This section searches 12 crystals of four elements for one with a maximum zone-centre phonon frequency without LO shift of 139 cm⁻¹ within 20 cm⁻¹. Each candidate's maximum zone-centre phonon frequency without LO shift is calculated in turn with r2SCAN, using VASP 6.6.1.

For each candidate, the mean atomic mass is available in advance, as follows.

```
candidate   structure  mean atomic mass (u)
Cd3HgTeSe3       P3m1                112.79
Ca2MgPN        P4/mmm                 29.89
CdAg2SiTe4      I-42m                108.33
CsGeI2Br         Pmmm                107.85
Ba2TiNbO6       Fm-3m                 51.14
Ga5SbAs2P2       Imm2                 68.22
Ba2HfPbO6       Fm-3m                 75.63
BaCdSbF        P4/nmm                 97.62
GaSnPbH          P3m1                 99.16
HgPbTeSe         P3m1                153.59
BaPbPBr          Pmm2                113.85
ScCuTeO          Pmm2                 63.03
```

The choice is guided by earlier results for crystals of four elements, in which a higher mean atomic mass usually accompanies a lower maximum zone-centre phonon frequency without LO shift. First to be calculated is BaPbPBr, with a maximum zone-centre phonon frequency without LO shift of 269 cm⁻¹. This is too high, so a crystal with a higher mean atomic mass comes next: HgPbTeSe, whose mean atomic mass is 153.59 u. It gives 144 cm⁻¹. With this the search is complete after two runs: this is the crystal required.